### Finding the biaxial strain in the (0001) plane that gives InAlN2 (P3m1) a target density

The task was to determine at which biaxial strain in the (0001) plane InAlN2 (P3m1) has a density of 5.168 g/cm³ to within 0.020 g/cm³. I answered it with PBE runs in Quantum ESPRESSO 7.5. Calculations can be carried out at -2, -1, 0, +1 and +2 % and at no other setting.

I began with a run at 0 %, which gave 5.310 g/cm³. The last value was too high. Because stretching a crystal usually lowers its density, I chose +1 % for the next run, and it gave 5.234 g/cm³.

The linear estimate from the two latest runs is +1.9 %. Taking the nearest setting, +2 %, I obtained 5.161 g/cm³. The result lies within the tolerance of the target, so no further runs are needed.